In this exercise we look among 10 films with (0001) faces for one with an ionisation energy of 4.32 eV, within 0.10 eV. The ionisation energy is calculated for one candidate at a time with PBEsol in the unnamed code. Before starting, we gather the band gap of each candidate from earlier calculations in the following table.

| candidate | crystal structure | film | band gap (eV) |
|---|---|---|---|
| Ge(0001) | P6_3/mmc | 13.1 Å, H-capped | 0.2 |
| BaMo3Te3(0001) | P6_3/m | 4.6 Å | 0.8 |
| MgTiO3(0001) | R-3 | 9.2 Å | 3.7 |
| Mg3P2(0001) | P-3m1 | 13.0 Å | 1.7 |
| SiO2(0001) | – | 13 Å, O at the surface | 3.8 |
| Te(0001) | P3_221 | 11.9 Å | 0.2 |
| Si7S2O12(0001) | – | 13 Å, S at the surface | 2.9 |
| LaOF(0001) | R-3m | 13.4 Å | 4.0 |
| Si3As3N(0001) | P6_3/m | 7.7 Å | 0.5 |
| Gd2SO2(0001) | – | 12 Å, S at the surface | 1.7 |

For films with (0001) faces, earlier results suggest that a larger band gap mostly goes with a higher ionisation energy. This trend helps us decide which candidate to try next.

Our first choice is Si3As3N(0001). Its ionisation energy is 4.73 eV. Too high. A crystal with a smaller band gap should bring us closer, so we try Ge(0001) with 0.2 eV, which gives 4.28 eV. That makes this crystal the one sought, and no further candidates need to be checked.